Goal: an electron affinity of 4.967 eV for VBr3 (single layer), within 0.004 eV, by varying the biaxial strain in its plane. All runs use HSE06 in VASP. The structures were relaxed beforehand with PBEsol. Each run must use one of the following settings: 0, +0.5, +1 and +1.5 %.

A first run at 0 % yields 4.907 eV. Result of the first run, at the edge of the range: too low. The search therefore moves to the only side left and runs +0.5 %, obtaining 4.941 eV. The linear estimate from the last two runs is about +0.88 %. The next run uses the nearest available setting, +1 %, and gives 4.968 eV. That is close enough to 4.967 eV, and no further runs are made.